The target is an elastic constant C12 of 43.13 GPa, with a tolerance of 4.00 GPa, among 10 crystals that contain scandium. Each candidate is calculated separately with MACE-MPA-0 in MACE 0.3.16.

The table lists the formation energy for each candidate, as obtained in earlier calculations.

```
candidate	formation energy (eV/atom)
LuScO3 (P-3m1)	-3.66
MgSc (CsCl type)	-0.04
ScBiSO2 (I4mm)	-2.01
Sc2CdSnO6 (P-6m2)	-2.33
Sc2Al3In3O12 (R3)	-2.68
Sc3AlInN5 (R3m)	-1.31
LaScB2Se6 (R-3)	-0.88
Y2ScAlN4 (R-3m)	-1.54
ScIn2N3 (P-3m1)	-0.47
ScAlIn2N4 (I-4)	-0.72
```

The choice follows a trend seen in earlier results for crystals that contain scandium: those with a higher formation energy mostly have a lower elastic constant C12.

1. First up is ScIn2N3. Its elastic constant C12 comes out at 106.63 GPa.
2. That is too high, so the next pick has a higher formation energy: MgSc, with −0.04 eV/atom. It gives 40.69 GPa.

That matches the target within the tolerance, so the search stops with this crystal.